**Tuning the pressure of Li2S (antifluorite) by isotropic strain**

Target: pressure of Li2S (antifluorite) at −1.7 GPa ± 0.2 GPa. Variable: isotropic strain. Method PBE, program unnamed. Runs are available only at -3, -2.5, -2, -0.5, +0.5, +1, +1.5, +2 and +2.5 %.

The first calculation, at +1 %, gives −1.1 GPa. The result is too high, and compressing the lattice raises the pressure. That points to +2.5 %, which was run next and gives −2.6 GPa. Estimate by straight line: +1.60 %. Next run at +1.5 %: −1.7 GPa. This is within the tolerance around the target of −1.7 GPa, so the search ends here after three runs.